## Which of the crystals that contain tellurium reaches a given maximum zone-centre phonon frequency without LO shift

Among 13 crystals that contain tellurium, we look for one with a maximum zone-centre phonon frequency without LO shift of 170 cm⁻¹ within 10 cm⁻¹, calculating the maximum zone-centre phonon frequency without LO shift with PBEsol in VASP for one candidate at a time. Earlier calculations give the volume per atom of each candidate, as the following table lists.

| candidate | structure | volume per atom (Å³) |
|---|---|---|
| AgBiTeO | P4/nmm | 20.5 |
| Mg3CdTe3Se | Pmm2 | 31.8 |
| Mg3TeSeS | Imm2 | 27.0 |
| Zn4TeSe3 | P-43m | 23.8 |
| Zn5TeSe3S | Imm2 | 22.8 |
| Cd2Hg3Te3Se2 | Imm2 | 32.1 |
| SbTe | rock salt | 30.3 |
| ZnHgTeSe | Pmm2 | 28.3 |
| ScCuTeS | Pmm2 | 20.7 |
| Zn4Te2SeS | P-42m | 24.2 |
| BeCd3TeSe3 | P3m1 | 26.7 |
| Zn4Te3Se | Pmm2 | 26.5 |
| Ba2MgTeO6 | Fm-3m | 13.3 |

Earlier results for crystals that contain tellurium show that those with a larger volume per atom mostly have a lower maximum zone-centre phonon frequency without LO shift. This guides the choice of candidates.

The search starts at Mg3TeSeS, whose maximum zone-centre phonon frequency without LO shift is 328 cm⁻¹.

The value exceeds the target, so we move to Mg3CdTe3Se, whose volume per atom of 31.8 Å³ is larger. It gives 276 cm⁻¹.

This is too high, so we turn to a crystal with a larger volume per atom: Cd2Hg3Te3Se2, with 32.1 Å³, which gives 170 cm⁻¹.

This crystal is the one the search looks for, so it ends here.